From 9 crystals that contain yttrium, find one with a Young's modulus of 85.93 GPa, to within 10.00 GPa. Candidates are calculated singly with PET-OMat-S in UPET 0.3.1. Known volumes per atom of the candidates, from earlier calculations, are listed below.

| candidate | structure | volume per atom (Å³) |
|---|---|---|
| YTaP2Cl2 | R-3m | 21.95 |
| YAg3B | Pm-3m | 18.00 |
| Y2ScN3 | Immm | 13.69 |
| YScN2 | C2/m | 13.18 |
| Y2ScInN4 | R-3m | 13.48 |
| YTi2Si2 | P-3m1 | 20.86 |
| YTl3 | Cu3Au type | 27.31 |
| YSc2N3 | C2/c | 12.63 |
| YVAl6 | I4mm | 17.17 |

Guide for the choice: in earlier results for crystals that contain yttrium, the Young's modulus is mostly lower where the volume per atom is larger.

For YTl3, the first candidate, the calculation gives 44.15 GPa. Below the target: a smaller volume per atom is needed, and YTaP2Cl2, at 21.95 Å³, gives 45.09 GPa. Since the value is too low, the search moves to a smaller volume per atom. The choice is YTi2Si2 (20.86 Å³), which gives 77.59 GPa. This is the crystal that was looked for, so the search ends here.